A target minimum direct gap among crystals with the cubic perovskite structure

A minimum direct gap of 1.990 eV, within 0.200 eV, is sought among 11 crystals with the cubic perovskite structure. Candidates are calculated one after another with PBE+D3(BJ) in CP2K 2026.2. Earlier calculations provide the volume per atom of all candidates. They are collected in the table below.

```
candidate,volume per atom (Å³)
CsPbI3,50.943
CsPbCl3,36.394
CsCaF3,18.980
RbMgF3,13.780
CsPbF3,23.458
CsPbBr3,41.747
CsCaH3,19.172
CsMgF3,15.125
LaAlO3,10.897
KMgF3,12.982
NaMgF3,12.091
```

Among crystals with the cubic perovskite structure, a larger volume per atom mostly goes with a smaller minimum direct gap, according to earlier results. The search made use of this.

The first calculation, for CsCaF3, gives 7.035 eV. The value is too high. The search moves to a larger volume per atom. CsPbBr3, with 41.747 Å³, gives 1.542 eV. From the last two results, a linear estimate gives a volume per atom of about 39.890 Å³. The next candidate is CsPbCl3, with 36.394 Å³. It gives 1.993 eV. This is the crystal that was looked for. No further crystals were checked.